**Density of TaAlS4 (Cmmm) as a function of strain along [100] under uniaxial stress**

For TaAlS4 (Cmmm), the strain along [100] under uniaxial stress is adjusted until the calculated density lies within 0.01 g/cm³ of 4.79 g/cm³. All runs use PBEsol in GPAW. The set of permitted settings is restricted to -2, -1, 0, +1 and +2 %.

The first run, at -1 %, gives 4.83 g/cm³. The current result is too high, and stretching a crystal usually lowers its density. The search therefore moves to 0 %. Result: 4.79 g/cm³. The result lies within the tolerance, so the search ends here.